We seek a crystal among 17 crystals that contain tin with a volume per atom of 34.323 Å³, within 0.800 Å³. The volume per atom is computed for one candidate at a time. The calculations use LDA in SIESTA. The table below lists the known mean atomic mass of each candidate.

```
candidate                  mean atomic mass (u)
CdSn5O6 (Pmm2)                             66.8
Nb6SnPb (Pm-3)                            110.4
K8Si3SnO12 (Pm)                            29.5
GeSn9 (R3m)                               114.1
Sn2Te (Cmcm)                              121.7
MgSn3O4 (P4mm)                             55.6
SnSb2Te4 (R-3m)                           124.7
CaSnO2 (Pmma)                              47.7
SnBiSbTe4 (I-4m2)                         137.1
SnPb4TeSe4 (R3m)                          139.1
TaSn2SbO6 (Pmm2)                           63.6
Zn4SnTe4Se (P4mm)                          97.0
Ge4SnTe4Se (Cm)                            99.9
TiSnCl6 (Fm-3m)                            47.4
MgSnO3 (cubic perovskite)                  38.2
In5Sn (R32)                               115.5
Ba3Sn2O7 (I4/mmm)                          63.5
```

Among crystals that contain tin, a higher mean atomic mass mostly goes with a larger volume per atom. Earlier results show this. We use it to pick the next candidate.

First candidate: K8Si3SnO12, with a volume per atom of 14.085 Å³. Too low. The next candidate needs a higher mean atomic mass. We take Sn2Te, at 121.7 u. The result is 34.741 Å³. This crystal fits. The search is complete after two runs.